We want to find the pressure at which AlBN2 (P-6m2) has a minimum direct gap of 2.02 eV, allowing 0.02 eV either way. Each run is a calculation with PBE+D3(BJ) in Quantum ESPRESSO. Runs are available at 0, 1.5, 3 and 4.5 GPa and at no other settings.

Starting at 0 GPa, the calculation returns 2.36 eV. The value from the first run, made at the end of the range, is too high. The remaining settings all lie on one side, so 3 GPa comes next. It yields 2.12 eV. From a linear estimate through the last two runs we get about 4.3 GPa, so we run at the nearest available setting, 4.5 GPa. It gives 2.03 eV. We are now close enough to the target of 2.02 eV, and the search is complete after three runs.